Search among crystals of space group Imm2 for a given minimum direct gap

Using optB88-vdW in CP2K 2026.2, candidates from 11 crystals of space group Imm2 are calculated one after another until one has a minimum direct gap of 1.7 eV, within 0.1 eV.

For each candidate, the volume per atom from earlier calculations is as follows.

| candidate | volume per atom (Å³) |
|---|---|
| Al2GaP3 | 20.932 |
| WMo3Se8 | 21.546 |
| Ge3SnSe2S2 | 24.194 |
| WMo3S8 | 18.486 |
| Al5As4P | 22.985 |
| TaReMo2S8 | 18.385 |
| YScGaN3 | 12.197 |
| Mo2Te3S | 25.470 |
| WMo3Te8 | 27.189 |
| W2TeSe3 | 23.021 |
| Ga5As4P | 23.448 |

The choice is guided by earlier results for crystals of space group Imm2: where the volume per atom is larger, the minimum direct gap is mostly smaller.

For Ga5As4P, the first candidate, the result is 0.2 eV.

The result falls short, so the search moves to a smaller volume per atom: YScGaN3 (12.197 Å³) yields 1.6 eV.

This is the crystal that was sought, and the search ends.